Among 9 crystals that contain phosphorus, one with a minimum optical phonon frequency of 140.0 cm⁻¹ (tolerance 4.0 cm⁻¹) is sought. Each candidate is calculated in turn at the PET-OMat-S level in UPET.

Values of bulk modulus for each candidate, from earlier calculations, are listed below.

| candidate | structure | bulk modulus (GPa) |
|---|---|---|
| Ba2PI | R-3m | 23.6 |
| Mn3Co3AsP2 | P-6 | 161.8 |
| In5Sb2As2P | Cm | 44.0 |
| AlGa4InP6 | Cm | 72.4 |
| Al2Ga3In3P8 | P3m1 | 68.9 |
| FeNiP | Pm | 199.6 |
| TiVP2 | Imm2 | 143.1 |
| AlGa2P2N | I-4m2 | 95.2 |
| ScCo3P2 | P6/mmm | 179.8 |

Earlier results for crystals that contain phosphorus show that those with a higher bulk modulus mostly have a higher minimum optical phonon frequency. This guides the choice of candidates.

First run: In5Sb2As2P, with a minimum optical phonon frequency of 37.2 cm⁻¹.

Since the value is below the target, Mn3Co3AsP2 is chosen next for its higher bulk modulus of 161.8 GPa. It yields 138.3 cm⁻¹.

Result: Mn3Co3AsP2, with 138.3 cm⁻¹. The target of 140.0 cm⁻¹ is met after two runs.